We set out to find which biaxial strain in the (001) plane gives SiGeO4 (Cmmm) a volume per atom of 8.834 Å³, within 0.020 Å³, by calculating with PET-OMat-S+D3(BJ) in UPET 0.3.1. The calculations can only be run at a fixed set of settings, however: 0, +1, +2 and +3 %.

The opening run is made at 0 % and returns 8.713 Å³. At this point the value is too low. It is well established that stretching a crystal usually gives it more volume, so +1 % is the sensible next step. It gives 8.840 Å³. That lies within the tolerance, and no further runs are needed.